The question is which of 12 crystals of three elements has a mean nearest-neighbour distance of 2.08 Å, within 0.04 Å. I calculate the mean nearest-neighbour distance with rev-vdW-DF2 in Quantum ESPRESSO, one candidate at a time. For each candidate I already have the mean atomic mass:

```
candidate        mean atomic mass (u)
B2PN (P-3m1)                     16.7
B6SbN5 (P-6m2)                   21.4
IrSO (P3m1)                      80.1
Si2SnC (R3m)                     46.7
Ge3SnSe4 (Pm)                    81.6
Ga8As3N5 (P3m1)                  53.3
RhAsSe3 (C2/m)                   82.9
WSO (P-6m2)                      77.3
Tl2SbBr (P-6m2)                 152.6
MgCuO2 (P4mm)                    30.0
WSnTe4 (P-6m2)                  135.5
GeBi2Te4 (R-3m)                 143.0
```

I picked the candidate using earlier results for crystals of three elements, where the mean nearest-neighbour distance is mostly larger when the mean atomic mass is higher. The first candidate is WSO, with a mean nearest-neighbour distance of 2.24 Å. Above the target, so next comes Ga8As3N5, whose mean atomic mass is lower at 53.3 u. It gives 2.14 Å. A linear estimate from the last two results points to a mean atomic mass near 38.9 u. The closest remaining crystal is Si2SnC, at 46.7 u, which gives 2.11 Å. That matches the target of 2.08 Å, and the search ends after three runs.